The target here is a transverse strain of -0.15 % for BeTe (zinc blende), accepted within 0.03 %. Runs at different values of the strain along [111] under uniaxial stress are calculated with GFN1-xTB in tblite until one meets it. Runs are available only at the following settings: -2, -1, +1 and +2 %.

The search starts at -2 %, where the result is 0.35 %. A result that is too high can be corrected with a known relation, namely that a crystal that is stretched in one direction usually shrinks across it. Following it, the search continues at +1 %, which gives -0.16 %. This result is within the tolerance, so the search ends here.